# Locating a target minimum optical phonon frequency within crystals that contain sulfur

Using VASP and PBE, the minimum optical phonon frequency is calculated for candidates from a set of 11 crystals that contain sulfur, one at a time, until a value within 2 cm⁻¹ of 31 cm⁻¹ is found. Each candidate is listed with its mean atomic mass, which does not need to be calculated.

```
candidate          mean atomic mass (u)
Zn4TeS3 (Cm)                       60.7
Be3HgTe2S2 (R3m)                   68.4
LaInS3 (P3m1)                      70.0
ZnCd2S3 (Imm2)                     64.4
MgCdS2 (R-3m)                      50.2
Zn3HgSe2S2 (P3m1)                  77.3
Zn6Se5S (Cm)                       68.3
YPS4 (I-4)                         41.4
LaAgSO (P3m1)                      73.7
CuAg2TeS3I (Cm)                    78.7
Cd3SeS2 (P3m1)                     80.1
```

For crystals that contain sulfur, earlier results indicate that mean atomic mass and minimum optical phonon frequency mostly move in opposite directions: a higher mean atomic mass goes with a lower minimum optical phonon frequency. This relation is used to select candidates.

The first candidate is Zn6Se5S. Its minimum optical phonon frequency is 55 cm⁻¹.

The value is too high. Cd3SeS2, with its higher mean atomic mass of 80.1 u, is calculated next and yields 31 cm⁻¹.

This crystal meets the criterion, which concludes the search.